This section searches 13 crystals that contain silicon for a crystal with an effective hole mass of 1.2 mₑ, allowing a deviation of 0.1 mₑ. Calculations with r2SCAN in VASP are carried out for one candidate after another. All structures had first been relaxed using PBE, and these calculations start from the relaxed geometries.

From earlier calculations, the band gap is known for every candidate. The values are shown below.

| candidate | band gap (eV) |
|---|---|
| TiSiO4 (Pnc2) | 2.625 |
| LuScSi2O7 (C2) | 5.234 |
| HfSiSn2O8 (Immm) | 2.504 |
| Hf4Ti2SiGeO16 (Pmmm) | 1.889 |
| Si2N2O (Cmc2_1) | 5.443 |
| Si2GeCO8 (P3) | 4.645 |
| TiSi2SnO8 (Pmmm) | 2.009 |
| HfSi4PbN8 (P1) | 1.168 |
| Si5SnC6 (P3m1) | 0.632 |
| SiGe3Pb4C8 (I-4m2) | 0.632 |
| SrSi2PbO6 (P4/mmm) | 2.467 |
| SnSiO4 (P-3m1) | 2.217 |
| Si9Ge (R3m) | 0.766 |

Among crystals that contain silicon, a larger band gap has mostly gone with a larger effective hole mass in earlier results, and the search makes use of this. The first calculation is made for SiGe3Pb4C8 and yields 0.2 mₑ. This is too low, so the next candidate should have a larger band gap: HfSiSn2O8, with 2.504 eV. It gives 1.7 mₑ. The last two results, joined by a straight line, indicate a band gap of about 1.880 eV. The next candidate is therefore Hf4Ti2SiGeO16, whose band gap of 1.889 eV is closest, and the calculation gives 1.9 mₑ. The result for Hf4Ti2SiGeO16 moved away from the target, against the rule of thumb, so the band gap is not the only factor that matters. The search continues. Since the result is above the target, a crystal with a smaller band gap is chosen next. This is Si9Ge, whose band gap is 0.766 eV, and its result is 0.2 mₑ. A linear estimate from the last two results suggests a band gap of roughly 1.427 eV. The closest remaining candidate is HfSi4PbN8 (1.168 eV), which yields 1.2 mₑ. Since this result is within the tolerance of the target value, the search among the candidates is complete.